### Finding the biaxial strain in the (100) plane that gives Si7C (Amm2) a chosen volume per atom

The volume per atom of Si7C (Amm2) is to be brought to 17.98 Å³, within 0.04 Å³, by varying the biaxial strain in the (100) plane. Each run is an MEAM calculation in LAMMPS. Runs are possible only at the following settings: -1.2, 0, +1.2 and +2.4 %.

At 0 % the first run gives 17.71 Å³. +1.2 % is chosen next, because the value is too low and stretching a crystal usually gives it more volume. It gives 18.00 Å³.

That is within the tolerance. The search stops here, after two runs. By interpolation, the setting for exactly 17.98 Å³ is about +1.12 %.